The aim is to find the biaxial strain in the (111) plane at which SiC (zinc blende) attains a mean nearest-neighbour distance of 1.890 Å, to within 0.001 Å. Calculations with AM05 in VASP 6.6.1 provide the answer. Runs are available at -1, 0, +1 and +2 % and at no other settings.

The first run, at 0 %, gives 1.886 Å. The current result is too low, and stretching a crystal usually moves its atoms apart. The next run therefore uses +2 % and yields 1.890 Å. This meets the target of 1.890 Å within the tolerance, so no further runs are needed.